**Screening crystals that contain gallium for a given minimum direct gap**

A minimum direct gap of 1.131 eV, within 0.100 eV, is the target. The 13 candidates are crystals that contain gallium, and each is calculated individually with PBE in GPAW. Each crystal structure had first been relaxed using PBEsol. The table below gives the known mean atomic mass for every candidate.

| candidate | structure | mean atomic mass (u) |
|---|---|---|
| YAlGa2P4 | Pm | 47.40 |
| AlGa5As4P2 | R3 | 61.44 |
| AlGa3P4 | Pmm2 | 45.01 |
| Ga2In2AsP3 | Pm | 67.12 |
| Al2GaN3 | P-3m1 | 27.62 |
| Ga2In2AsP3 | Pmm2 | 67.12 |
| GaInN2 | Pmmn | 53.14 |
| GaInCu2O4 | P-3m1 | 46.95 |
| MgGa2O4 | spinel | 32.54 |
| Al2Ga2SbAs3 | Fmm2 | 67.49 |
| GaHO2 | Pmn2_1 | 25.68 |
| GaSb | wurtzite | 95.74 |
| AlGa4InP6 | R3 | 50.54 |

Within crystals that contain gallium, earlier results show a trend. Those whose mean atomic mass is higher mostly have a minimum direct gap that is smaller. This trend guides which candidate is taken next. The search starts with Al2GaN3, which gives 4.052 eV. Since the result lies above the target, a crystal with a higher mean atomic mass is taken next: Al2Ga2SbAs3, at 67.49 u, which gives 0.754 eV. Line through the last two results: mean atomic mass ≈ 62.93 u. Nearest candidate left is AlGa5As4P2 at 61.44 u. It gives 0.932 eV. A straight line through the last two results puts the target at a mean atomic mass of about 54.68 u. Of the crystals left, GaInN2 comes nearest (53.14 u) and gives 0.459 eV. With GaInN2, the search moved away from the target despite the rule of thumb. The mean atomic mass is only part of the picture. Since the result is too low, AlGa3P4 is chosen next for its lower mean atomic mass of 45.01 u. It yields 1.635 eV. A straight line through the last two points indicates a mean atomic mass of about 48.49 u, and YAlGa2P4, whose mean atomic mass of 47.40 u is the nearest among the rest, returns 1.184 eV. This value is within the tolerance. The search thus ends after six runs with this crystal.